The question here is at which strain along [010] under uniaxial stress the uniaxial stress of FeCo3 (Pmmm) reaches −0.6 GPa, within 0.1 GPa, and we answer it with EAM calculations in LAMMPS. We're limited here, because the only settings available for a run are -2, -1, +1 and +2 %.

The first run is at +2 %, and it comes out at 1.7 GPa. What we have so far is too high. Physics helps here: more stretching needs more tensile stress. Following that, the next setting is +1 %, and it gives 0.8 GPa. From the last two runs, a straight line suggests about −0.6 %. So −1 % is next, being the nearest we have, and it comes out at −0.6 GPa. That is close enough, and with three runs made the search is finished.